To find the biaxial strain in the (11-20) plane at which the strain normal to the plane of K3Li3AsP (R3m) comes to -0.52 % within 0.10 %, we ran PET-OMat-S+D3(BJ) calculations in UPET 0.3.1. Calculations could be set up at -1.5, -0.75, +0.75 and +1.5 % and at no other settings.

At +1.5 %, the first calculation gave -0.96 %.

Because a crystal that is stretched in a plane usually gets thinner across it and the last result was too low, the next setting followed directly: +0.75 %. Its run gave -0.49 %.

With that, the target was met and the search was closed.